We want to know at which biaxial strain in its plane the film height of SnPbO2 (single layer) reaches 2.266 Å, within 0.006 Å. We answer this with WC calculations in Quantum ESPRESSO. Runs are available at 0, +1, +2 and +4 % and at no other settings.

The search opens with a run at 0 %, which gives 2.380 Å. With the first run at a limit of the range and its value too high, the remaining choices all lie on one side. The run at +1 % yields 2.352 Å. A straight line through the last two runs reaches the target at about +4.1 %. The nearest available setting is +4 %, which gives 2.262 Å. That is within the tolerance, and the search stops here, after three runs in total.